Finding the share of P replaced by N that gives InP (zinc blende) a chosen lattice parameter a

At which share of P replaced by N does the lattice parameter a of InP (zinc blende) reach 5.129 Å, within 0.040 Å? Calculations with PET-OMAD-S in UPET 0.3.1 answer this. Calculations are available only at the following settings: 0, 25, 50, 75 and 100 %.

The search begins at 75 %, where the result is 5.212 Å. This is too high, and a single run does not show which way to go. So a second run is made at 50 %. It gives 5.432 Å. This takes us further from the target. A run on the other side, at 100 %, gives 4.991 Å. The target of 5.129 Å lies between the results for 75 % and 100 %, which are neighbouring settings, but neither result is within the tolerance. The closer of the two is 75 %, at 5.212 Å. A straight line between the two results reaches the target at about 84 %.